Matching a target ionisation energy within a set of films that contain potassium

Among 9 films that contain potassium, the goal is an ionisation energy of 2.5 eV, within 0.2 eV. Candidates are calculated individually with LDA using CP2K. All structures used here come from an earlier relaxation with PBEsol. From earlier calculations, the band gap of each candidate is already known:

```
candidate	crystal structure	film	band gap (eV)
KBrF6(11-20)	R-3	7.6 Å	3.85
KLaTi2O6(100)	I-42m	8.2 Å	2.27
K2MnF4(001)	I4/mmm	6.6 Å	0.97
KTi2AlO6(110)	Amm2	6.4 Å	0.49
KLaTiO4(100)	P4/nmm	5.7 Å	2.28
KTlCl2(10-10)	P-3m1	11.2 Å	3.44
K3Sb(0001)	P6_3/mmc	21.4 Å	0.44
KAlTe2(101)	I4/mcm	10.7 Å	1.78
KF(110)	rock salt	3.8 Å	5.01
```

Among films that contain potassium, the earlier results show a trend: a larger band gap mostly comes with a higher ionisation energy. This tells us where to look. The first candidate is KLaTiO4(100), with an ionisation energy of 4.6 eV. The value is above the target. A crystal with a smaller band gap is needed, so I took KTi2AlO6(110) (band gap of 0.49 eV), and it gives 4.1 eV. Too high, so the next choice is K3Sb(0001), whose band gap is smaller at 0.44 eV. The result is 2.6 eV. So this is the one, and the search ends after three runs.